At which strain along [001] under uniaxial stress does the density of ZrNbPb2O6 (P4/mmm) hit 8.36 g/cm³, within 0.01 g/cm³? We find out by running PBEsol calculations in SIESTA. We can run the calculations at 0, +1, +2 and +3 % and at no other settings.

We start at 0 % and get 8.40 g/cm³.

So far the result is too high. We know that stretching a crystal usually lowers its density, so that points to +1 % as the next setting. It gives 8.36 g/cm³.

Good enough: it is inside the tolerance band around 8.36 g/cm³, so no further runs are needed.